The target here is a mean nearest-neighbour distance of 2.6976 Å for CoAg (WC type), accepted within 0.0040 Å. Runs at different values of the strain along [11-20] under uniaxial stress are calculated with EAM in LAMMPS until one meets it. Runs are available only at the following settings: -3, -2, -1 and 0 %.

Starting at 0 %, the calculation returns 2.7188 Å.

So far the value is too high. It is known that stretching a crystal usually moves its atoms apart, and this points to −1 % as the next setting. The run there returns 2.7002 Å. With this result inside the tolerance, the workflow stops, having used two runs in total.